## Selecting from crystals of space group Cm by transverse speed of sound

Aim of this series: pick out, from 13 crystals of space group Cm, a crystal with a transverse speed of sound of 3.607 km/s within 0.060 km/s, calculating one candidate at a time with GFN1-xTB in tblite. Before the runs, the mean atomic mass of all candidates was available, as follows.

```
candidate,mean atomic mass (u)
In4AsP3,78
HfSi4C5,35
Si3Ge4Sn3,73
Si5GeSnC3,37
Al4GaIn3As2P6,54
Al8GaInP10,36
In5As4P,90
Al4Ga2AsP5,40
Al3Ga4As7,63
AlGa6As5P2,63
Ga4InAs2P3,64
Al2Ga2InP5,46
AlGa6As5N2,61
```

Earlier results for crystals of space group Cm showed that those with a higher mean atomic mass mostly had a lower transverse speed of sound. This guided the choice of candidates. The first crystal calculated was Al4GaIn3As2P6, with a result of 2.670 km/s. Too low, so a crystal with a lower mean atomic mass was taken next: HfSi4C5 (mean atomic mass 35 u). It gave 4.257 km/s. Above target, so the search went to Al2Ga2InP5, whose mean atomic mass of 46 u is higher. Result: 3.264 km/s. A straight line through the last two results put the target at a mean atomic mass of about 42 u. Of those left, Al4Ga2AsP5 came nearest (40 u) and gave 3.476 km/s. Fitting a straight line to the last two results pointed to a mean atomic mass of about 36 u. Next was Al8GaInP10, with 36 u, the nearest available. Result: 3.614 km/s. The value fell within the tolerance, so the search ended with this crystal.